## The volume per atom of Si7C (Pm) as a function of strain along [100] under uniaxial stress

The question addressed is which strain along [100] under uniaxial stress brings the volume per atom of Si7C (Pm) to 17.26 Å³, within 0.03 Å³. Answers are obtained from PBE calculations carried out in GPAW. Within this study, a crystal can be evaluated at -4.5, -3, -1.5 and 0 % only.

At 0 %, the initial calculation yields 17.60 Å³. So far the value is too high. It is known that stretching a crystal usually gives it more volume. The search therefore moves to -3 %, and the result is 17.24 Å³. The target of 17.26 Å³ is thereby met within the tolerance, and the search stops here.